The task is to find the pressure that gives Al3AsP2 (P3m1) a lattice parameter a of 3.9242 Å, to within 0.0040 Å. The lattice parameter a is calculated with GFN1-xTB in tblite. Calculations can be run only at the settings 0, 1, 2 and 4 GPa.

Starting at 0 GPa, we obtain 3.9308 Å. The current value is too high. Since pressure usually shortens the lattice parameters, the setting should move accordingly. The next run uses 1 GPa. Its value is 3.9126 Å. The search ends without a setting that meets the tolerance. The target of 3.9242 Å is bracketed by the results for 0 GPa and 1 GPa, which are neighbours. Of these, 0 GPa comes closest, with 3.9308 Å. Between the two results, a straight line meets the target near 0.4 GPa.